For HfTiO4 (I-4m2), we searched for the biaxial strain in the (001) plane that brings the volume per atom to 12.388 Å³, allowing a deviation of 0.010 Å³, using LDA+U as implemented in SIESTA. Runs are available at -1, 0, +1 and +2 % and at no other settings.

At 0 %, the starting point, the result is 12.419 Å³. The value so far is too high. Since stretching a crystal usually gives it more volume, the next run moved to -1 %, which gave 12.350 Å³. The target of 12.388 Å³ is bracketed by the results for -1 % and 0 %, adjacent settings, but both miss the tolerance. The best available choice is 0 %, giving 12.419 Å³. Drawing a straight line between the two results, the target would be reached at about -0.4 %.